## Screening films that contain sulfur for a target electron affinity

The task is to find, among 8 films that contain sulfur, a crystal whose electron affinity is 3.3 eV to within 0.1 eV. Each candidate is calculated in turn with PBEsol, using PySCF. The structures entering these calculations come from an earlier relaxation with r2SCAN. For every candidate the band gap is known from earlier calculations, and the table below summarises these values.

| candidate | crystal structure | film | band gap (eV) |
|---|---|---|---|
| ZnPbS2(11-20) | R3m | 3.9 Å | 1.95 |
| Li2S(110) | antifluorite | 4.0 Å | 3.58 |
| KInS2(11-20) | R-3m | 7.9 Å | 2.35 |
| Cd2SeS(10-10) | P6_3mc | 11.0 Å | 0.89 |
| PbSnS2(010) | Amm2 | 8.1 Å | 1.03 |
| PtS(101) | P4_2/mmc | 12.1 Å | 0.31 |
| SnPb4Se3S2(11-20) | R-3m | 8.5 Å | 0.88 |
| Zr2HfS6(10-10) | P-3m1 | 8.1 Å | 1.24 |

We can guide the search with a trend seen in earlier results for films that contain sulfur: where the band gap is larger, the electron affinity is mostly smaller.

The calculation for PtS(101), our first candidate, yields 5.0 eV.

Since we are above the target, the next candidate should have a larger band gap. We choose ZnPbS2(11-20), whose band gap is 1.95 eV, and get 3.3 eV.

This is the crystal we wanted, found after two runs.